We have 14 arsenic-doped crystals and want one with a change in volume per atom of 5.1 %, give or take 0.3 %. The change in volume per atom is obtained from r2SCAN+rVV10 calculations in the unnamed plane-wave code, for one candidate after another. For reference, the table below lists the distance to the site's neighbours of every candidate, taken from earlier calculations.

| candidate | crystal structure | defect | mean distance to neighbours (Å) |
|---|---|---|---|
| MnSi2 | I4/mcm | As-doped, cell of 24 atoms | 2.4467 |
| Mo4Te4Se3S | P3m1 | As-doped, cell of 36 atoms | 2.5408 |
| ZnGa2S4 | P-42m | As-doped, cell of 28 atoms | 2.4028 |
| V2O5 | Pmmn | As-doped, cell of 28 atoms | 1.7218 |
| ZnP2 | Pna2_1 | As-doped, cell of 24 atoms | 2.3687 |
| Ti2Te2C | I4/mmm | As-doped, cell of 25 atoms | 2.5751 |
| WMoSe2S2 | P-6m2 | As-doped, cell of 24 atoms | 2.5328 |
| W2SeS3 | P-3m1 | As-doped, cell of 36 atoms | 2.5325 |
| ZnCd3SeS3 | Pmm2 | As-doped, cell of 32 atoms | 2.5262 |
| Sn3Te4 | R-3m | As-doped, cell of 28 atoms | 2.9881 |
| Al5Mo | R-3c | As-doped, cell of 48 atoms | 2.7927 |
| Hf3WSe8 | Pmm2 | As-doped, cell of 24 atoms | 2.6195 |
| Cd2SeS | P4/nmm | As-doped, cell of 32 atoms | 2.7762 |
| BaSrTi2O6 | R3m | As-doped, cell of 30 atoms | 2.4317 |

We choose with a rule drawn from earlier results for arsenic-doped crystals: a larger distance to the site's neighbours mostly means a smaller change in volume per atom.

For the first candidate, As-doped BaSrTi2O6, the calculation gives 6.4 %. Too high. The next candidate, As-doped Ti2Te2C, has a larger distance to the site's neighbours (2.5751 Å) and gives −1.0 %. The linear estimate from the last two results places the target near a distance to the site's neighbours of 2.4569 Å. The closest remaining candidate is As-doped MnSi2, at 2.4467 Å, which yields 0.9 %. There is no match, then. According to both the search rule and the results in hand, the crystal we want ought to have a distance to the site's neighbours somewhere between 2.4317 Å and 2.4467 Å. None of the untried candidates lies between those values. Of everything computed, As-doped BaSrTi2O6 came closest, at 6.4 %.